We search 13 crystals that contain tin for a crystal with a bulk modulus of 41.3 GPa, accepting deviations up to 3.0 GPa. Each candidate is calculated separately with PET-MAD-S 1.6 in UPET 0.3.1. Values of the formation energy from earlier calculations are available for all candidates and are listed below.

```
candidate      structure  formation energy (eV/atom)
Cs2GeSnCl6        P4/mmm                      −1.578
Si9GeSn2            Fmm2                       0.193
Si5Ge6Sn              Pm                       0.041
CsSnBrCl2         P4/mmm                      −1.592
SnSb7                R-3                       0.142
ZnCdSn2Sb4           I-4                      −0.099
KInSn       half-Heusler                      −0.177
GaCu6Sn             Pmm2                      −0.035
Ge9Sn               Imm2                       0.020
SnSe           rock salt                      −0.419
Si21Ge2Sn           Cmm2                       0.144
GeSn6C5               R3                       0.755
Cs2SnPbCl6         Fm-3m                      −1.718
```

For crystals that contain tin, earlier results indicate that a higher formation energy mostly comes with a higher bulk modulus, so the next candidate is picked accordingly. We begin with KInSn, and the calculation gives 26.4 GPa. Since the result lies below the target, we turn to a crystal with a higher formation energy, namely Si9GeSn2 at 0.193 eV/atom. It gives 70.6 GPa. From the last two results on a straight line, the target lies at about −0.052 eV/atom in formation energy. The run on GaCu6Sn (−0.035 eV/atom) gives 117.9 GPa. Contrary to the guiding rule, GaCu6Sn moved the result away from the target, indicating that more than the formation energy is involved. We continue with the remaining candidates. To bring the value down toward the target, a crystal with a lower formation energy is chosen next: ZnCdSn2Sb4, at −0.099 eV/atom, which gives 42.4 GPa. Since the value falls inside the tolerance, the search ends here with this crystal as the one sought.